### Choosing the biaxial strain in the (001) plane to tune the minimum direct gap of BaCu2PBr (I4mm)

We searched for the biaxial strain in the (001) plane that brings the minimum direct gap of BaCu2PBr (I4mm) to 1.050 eV within 0.020 eV, using PBE in VASP. We can run at 0, +1, +2 and +3 % and at no other setting.

A first calculation at 0 % yields 0.688 eV. With the first run at an extreme setting and its value too low, the search can only continue to one side. +2 % gives 0.931 eV.

A linear estimate from the last two runs puts the target at about +3.0 %, so we run the closest setting, +3 %, and get 1.056 eV. This lies close enough to the target of 1.050 eV, and the search is complete after three runs.